Determination of the pressure at which Pd2Ru3Si3Ge2 (Cmmm) attains a prescribed mean nearest-neighbour distance

For Pd2Ru3Si3Ge2 (Cmmm), the pressure is sought at which the mean nearest-neighbour distance amounts to 2.5548 Å, with a tolerance of 0.0007 Å. Calculations with r2SCAN+D3(BJ) in the unnamed plane-wave code serve to find it. The settings open to calculation are restricted to 0, 1.5, 3 and 4.5 GPa.

At 0 GPa, the first run yields 2.5593 Å. The value obtained so far is too high. Since pressure usually brings the atoms closer together, the next run is made at 3 GPa, which gives 2.5497 Å.

A linear estimate from the last two runs places the target at about 1.4 GPa. The run is therefore made at 1.5 GPa, the nearest available setting, and yields 2.5545 Å. This is within the tolerance, and the search ends.